**Which of the crystals that contain mercury has the wanted volume per atom**

Which of 12 crystals that contain mercury has a volume per atom of 25.202 Å³, within 0.400 Å³? We calculate the volume per atom one candidate at a time with LDA in CP2K 2026.2. Known values of the mean atomic mass for the candidates:

| candidate | structure | mean atomic mass (u) |
|---|---|---|
| Hg2TeS | P-4m2 | 140 |
| LaTlHg2 | Heusler | 186 |
| CdHg3Te4 | P-43m | 153 |
| CuAgHgSnSe4 | I-4 | 101 |
| Cd3HgTe2S2 | P3m1 | 107 |
| Zn2CdHgSe4 | Pm | 95 |
| HgPbTe2 | P6_3mc | 166 |
| MgZnHgS3 | P3m1 | 64 |
| Hg2PBr | R3m | 128 |
| Al2HgTe4 | P-42m | 109 |
| ZnCd2Hg3Te3S3 | Cm | 114 |
| HgCdTe2 | R3m | 142 |

We use a trend from earlier results for crystals that contain mercury: where the mean atomic mass is higher, the volume per atom is mostly larger. The search begins with HgPbTe2. The result is 38.469 Å³. Since the result is too high, the next candidate has a lower mean atomic mass: Zn2CdHgSe4, at 95 u, giving 24.696 Å³. From the last two results, a straight line gives about 98 u for the mean atomic mass. We take CuAgHgSnSe4 (101 u) and get 25.036 Å³. This crystal is the one we were looking for.